A target maximum zone-centre phonon frequency without LO shift of 521.3 cm⁻¹, with a tolerance of 1.0 cm⁻¹, is set for MgZn2O3 (I4/mmm). The required strain along [001] under uniaxial stress is located by calculations with PBEsol in Quantum ESPRESSO. Runs are restricted to -2.25, -1.5, -0.75 and 0 %.

A value of 540.0 cm⁻¹ results from the initial run at -2.25 %. The first run was made at one end of the available settings, and its value was too high. Only settings on one side remain, so -1.5 % was run next. It gave 530.2 cm⁻¹. By linear estimate, the target should be reached at about -0.82 %. The next run is therefore made at -0.75 %, which gives 521.6 cm⁻¹. The result is close enough to 521.3 cm⁻¹, so the search is ended. In total, three runs were made.

A complete list of the runs, in the order in which they were carried out, is given below.

| strain (%) | max. phonon at Γ, no LO shift (cm⁻¹) |
|---|---|
| -2.25 | 540.0 |
| -1.5 | 530.2 |
| -0.75 | 521.6 |